## Search among films that contain nitrogen for a target electron affinity

The question addressed was which of 8 films that contain nitrogen would have an electron affinity of 2.952 eV with a tolerance of 0.090 eV. Calculations with vdW-DF-cx in SIESTA 5.4.2 were performed on one candidate at a time. The atomic positions and cell shapes were taken from an earlier relaxation with r2SCAN.

Values of the band gap for each candidate were available from earlier calculations and are listed in the following table.

| candidate | crystal structure | film | band gap (eV) |
|---|---|---|---|
| Al3InN4(010) | Cm | 8.0 Å | 1.6 |
| GaBN2(11-20) | P3m1 | 8.6 Å | 2.2 |
| Sc4AlGaN6(010) | C2/m | 9.2 Å | 1.1 |
| GeSn2N4(010) | P2_1/m | 6.6 Å | 0.4 |
| B3P2N(100) | Imm2 | 9.0 Å | 1.1 |
| Sc4AlN5(010) | Immm | 8.9 Å | 0.3 |
| ScAl3N4(11-20) | P3m1 | 8.0 Å | 2.5 |
| AlN(10-10) | wurtzite | 10.8 Å | 2.7 |

Among films that contain nitrogen, a larger band gap had been found mostly to go with a smaller electron affinity in earlier results. The search made use of this trend. For Sc4AlN5(010), the first candidate, the calculated electron affinity was 3.240 eV. As the value exceeded the target, the next candidate was GeSn2N4(010), whose band gap was larger at 0.4 eV. The result was 5.294 eV. The value for GeSn2N4(010) departed from the target rather than approaching it, indicating that factors other than the band gap were involved. To lower the result, a candidate with a larger band gap was selected, namely ScAl3N4(11-20) (2.5 eV). It gave 2.318 eV. By a linear estimate from the two latest results, the target corresponds to a band gap of about 2.1 eV. The closest remaining candidate, GaBN2(11-20) at 2.2 eV, yielded 3.023 eV. This crystal matched the target of 2.952 eV, and the search ended after four runs.